At what biaxial strain in its plane does the film height of HfSn3S8 (single layer) equal 2.90 Å to within 0.01 Å? This is determined by LDA calculations in SIESTA 5.4.2. The set of permitted settings is restricted to -1, 0, +1 and +2 %.

Starting at 0 %, the result is 2.97 Å. The value exceeds the target, and the direction of the dependence is not yet known. A second run at +2 % gives 2.90 Å. The deviation from 2.90 Å is within the tolerance. The search is complete after two runs.